**Adjusting the pressure to reach a target volume per atom in KCl (rock salt)**

At which pressure does the volume per atom of KCl (rock salt) reach 26.42 Å³? We allow a tolerance of 0.60 Å³ and find the answer with PBE calculations in the unnamed code. To answer this, we work with a short list of settings: -2, -1, 0, 0.3, 0.7, 1.5, 3, 5, 7.5 and 10 GPa. No other settings can be used for the runs.

Our first calculation is at 0 GPa, and the result is 32.48 Å³. The value so far is too high. We know that pressure lowers the volume per atom, so the next setting should lie on the side this points to. We try 1.5 GPa, which gives 30.09 Å³. A linear estimate from the last two runs puts the target at about 3.80 GPa. The nearest setting we can use is 3 GPa, which gives 28.42 Å³. If we draw a straight line through the last two results, it meets the target at roughly 4.80 GPa. We take the closest available setting, 5 GPa, and get 26.78 Å³. Because this is within the tolerance, the search is finished after four runs.